**Searching crystals that contain calcium for a target formation energy**

The question here is which of 13 crystals that contain calcium has a formation energy of -1.07 eV/atom, within 0.09 eV/atom. We calculate the formation energy one candidate at a time, with PBEsol in Quantum ESPRESSO. Earlier calculations give the volume per atom of all candidates, collected in the following table.

```
candidate   structure  volume per atom (Å³)
CaSc2GeO6       Fm-3m                 13.07
CaGe2PbO6       Fm-3m                 10.92
SrCa2Se3        P-3m1                 26.71
CaZn2Cd3S6       P3m1                 23.61
Ca2SiO4          Pnma                 13.59
KCaNbSnO6       F-43m                 12.86
CaZnSbF        P4/nmm                 19.33
Ba2CaF6         P-3m1                 17.35
CaTiN2          I-42d                 14.01
Ca2Bi          I4/mmm                 32.10
CaLiY6          P-6m2                 30.75
BaCaSn2O6      P4/mmm                 13.52
CaSnSO2        P4/mmm                 16.49
```

Earlier results for crystals that contain calcium show that those with a larger volume per atom mostly have a higher formation energy. This guides which candidate to try next.

For KCaNbSnO6, the first candidate, we get -2.39 eV/atom. Too low, so we pick a candidate with a larger volume per atom. CaZn2Cd3S6 has 23.61 Å³ and gives -0.85 eV/atom. The result is above the target. Next is CaZnSbF, whose volume per atom is smaller at 19.33 Å³, and it comes out at -1.72 eV/atom. Summary of the search: the results so far, together with the rule that steered it, place the wanted volume per atom between 19.33 Å³ and 23.61 Å³. None of the candidates left untried falls within those bounds, so the search ends with no match. The closest value came from CaZn2Cd3S6, at -0.85 eV/atom.